# Finding the share of Y replaced by Lu that gives Y2O3 (R-3c) a target band gap

For Y2O3 (R-3c), I searched for the share of Y replaced by Lu that brings the band gap to 4.26 eV ± 0.02 eV. All runs used PBE in CP2K. All structures used here had first been relaxed with PBEsol. My runs are restricted to a fixed set of settings, namely 0, 25, 50, 75 and 100 %.

I started at 25 % and obtained 4.49 eV. The value is above the target. To find the direction, I tried 50 %, which gave 4.41 eV. A straight line through the last two runs reaches the target at about 97 %. The nearest available setting is 100 %, which gave 4.20 eV. The linear estimate from the two latest runs is 86 %. Taking the nearest setting, 75 %, I obtained 4.30 eV. This search stops without a setting that meets the tolerance. The target of 4.26 eV falls between the results of the adjacent settings 75 % and 100 %, and neither is close enough. The best available is 75 %, which gave 4.30 eV. A linear estimate between them places the target at about 85 %.